# Finding a match for a specified ionisation energy among films with (001) faces that contain oxygen

We searched among 11 films with (001) faces that contain oxygen for one with an ionisation energy of 6.698 eV, within 0.100 eV, calculating the ionisation energy with PBEsol in VASP for one candidate at a time.

For each candidate, the mean nearest-neighbour distance obtained in earlier calculations is given in the table below.

| candidate | crystal structure | film | mean nearest-neighbour distance (Å) |
|---|---|---|---|
| Mg2ZnO3(001) | Immm | 9.0 Å | 2.03 |
| HfO2(001) | I4_1/amd | 7.8 Å | 2.05 |
| Ti2SeO3(001) | – | 9 Å, Se at the surface | 1.92 |
| BeO(001) | P4_2/mnm | 8.1 Å | 1.58 |
| PbGeO3(001) | C2/m | 13.4 Å | 1.95 |
| LiInSi2O6(001) | C2/c | 10.1 Å | 1.69 |
| CaO(001) | rock salt | 14.3 Å | 2.36 |
| GeSnO4(001) | P-42_1m | 18.3 Å | 1.93 |
| Na2SO4(001) | Fddd | 6.2 Å | 1.73 |
| Zr3Hf3S4O8(001) | – | 8 Å, S at the surface | 2.16 |
| Mg4ZnO5(001) | Immm | 14.9 Å | 2.06 |

Earlier results for films with (001) faces that contain oxygen link a larger mean nearest-neighbour distance to a lower ionisation energy in most cases, and this tendency served as a guide in choosing among them.

For the first candidate, GeSnO4(001), we obtain an ionisation energy of 5.833 eV. This is below the target, so we turned to a crystal with a smaller mean nearest-neighbour distance, namely Na2SO4(001) (1.73 Å), which gives 7.020 eV. As the value lies above the target, the search continued with Ti2SeO3(001), which has a larger mean nearest-neighbour distance of 1.92 Å and gives 6.657 eV. Its value matches the target of 6.698 eV within the tolerance, so this is the crystal that was sought.